Target: a maximum zone-centre phonon frequency without LO shift of 195 cm⁻¹, within 20 cm⁻¹, among 15 crystals that contain niobium. Candidates are calculated sequentially with PET-OMat-S in UPET 0.3.1.

Each candidate's mean atomic mass has already been determined and is shown in the following table.

| candidate | mean atomic mass (u) |
|---|---|
| TaNbBi2 (Cm) | 172.95 |
| TiNbW2Si4 (Pmm2) | 77.60 |
| TaNbMo2P4 (Imm2) | 73.71 |
| NbW2MoSi8 (Cmmm) | 65.10 |
| TiNbCr2N2 (P4mm) | 45.46 |
| NbPbO3 (cubic perovskite) | 69.62 |
| Nb2GeS (Imm2) | 72.63 |
| Ta2Nb2VC5 (Imm2) | 65.87 |
| NbSi (Cmmm) | 60.50 |
| NbCr3O8 (Pm) | 31.41 |
| TiNbAl3NiRu4 (Amm2) | 68.47 |
| ZrTi2NbO8 (C222) | 33.99 |
| TaNb3C2N2 (Cm) | 63.96 |
| Na2TaNbN4 (C2/m) | 46.98 |
| ZrHfNb3N5 (Imm2) | 61.85 |

The choice of candidate is guided by earlier results for crystals that contain niobium: in these, the mean atomic mass and maximum zone-centre phonon frequency without LO shift mostly move in opposite directions, so a higher mean atomic mass points to a lower maximum zone-centre phonon frequency without LO shift.

1. For the first candidate, NbW2MoSi8, the result is 419 cm⁻¹.
2. Since the value is too high, TiNbW2Si4 is tried next because of its higher mean atomic mass of 77.60 u. Its result is 414 cm⁻¹.
3. Too high. The next choice is TaNbBi2, whose mean atomic mass of 172.95 u is higher, and it yields 198 cm⁻¹.

With this result inside the tolerance, the crystal sought has been found.